The maximum zone-centre phonon frequency without LO shift of crystals of space group P3m1 and the search for a wanted value

We seek, among 11 crystals of space group P3m1, a crystal with a maximum zone-centre phonon frequency without LO shift of 196.61 cm⁻¹ to within 20.00 cm⁻¹. Each candidate is calculated in turn with PBEsol, using VASP.

As a starting point, the following table lists the volume per atom for each candidate, as known from earlier calculations.

| candidate | volume per atom (Å³) |
|---|---|
| CaMgZnO3 | 13.6 |
| GaBiAsP | 27.0 |
| Zn2AsBr | 24.9 |
| Mg2AsCl | 22.9 |
| Zn3HgTe4 | 29.5 |
| Al6Sb2AsP3 | 23.6 |
| TaWC | 12.9 |
| Ga3InN4 | 12.3 |
| HfNbMo2N4 | 10.3 |
| Hg2TeSe | 31.8 |
| CdHg2Se3 | 28.8 |

Earlier results for crystals of space group P3m1 show that those with a larger volume per atom mostly have a lower maximum zone-centre phonon frequency without LO shift. This guides the choice among the candidates.

The first candidate is Hg2TeSe, whose maximum zone-centre phonon frequency without LO shift comes out as 161.00 cm⁻¹.

As the last result is too low, we move to Zn3HgTe4, whose volume per atom is smaller at 29.5 Å³, and obtain 191.56 cm⁻¹.

This meets the target 196.61 cm⁻¹ within the tolerance, and the search among the crystals concludes after two runs.